Using r2SCAN in the unnamed code, we looked for the strain along [0001] under uniaxial stress at which the volume per atom of LaCu2 (P6/mmm) comes to 20.836 Å³, allowing a deviation of 0.010 Å³. The available runs are restricted to 0, +0.8, +1.6 and +2.4 %, and intermediate settings were not computed.

We started at 0 %, which gives 20.613 Å³. So far the result is too low. Because stretching a crystal usually gives it more volume, the search continued with +1.6 % and obtained 20.762 Å³. The last two runs, joined by a straight line, suggest roughly +2.39 %, and the nearest setting we could use, +2.4 %, yields 20.835 Å³. The result falls within the tolerance, so no further runs are needed. In total the search took three runs.